This entry finds the strain along [11-20] under uniaxial stress at which the minimum direct gap of AlN (wurtzite) reaches 4.91 eV, within 0.01 eV. Calculations with r2SCAN+D3(BJ) in GPAW supply each value. The geometries rest on a prior relaxation with PBE, a different method from the one used for the values. Only the settings -2.25, -1.5, -0.75 and 0 % are available for this search.

The first run, at 0 %, gives 4.77 eV. The first result, from a setting at the end of the range, lies below the target. The remaining settings all lie on one side, and the search picks -1.5 % from them. This run returns 4.88 eV.

A linear estimate from the last two runs puts the target near -1.91 %. The run at -2.25 %, the closest setting available, gives 4.93 eV. The settings -2.25 % and -1.5 % are neighbours, and the target of 4.91 eV lies between their results, but neither result falls within the tolerance. The closest is -2.25 %, with 4.93 eV. A straight line between the two results reaches the target at about -1.95 %.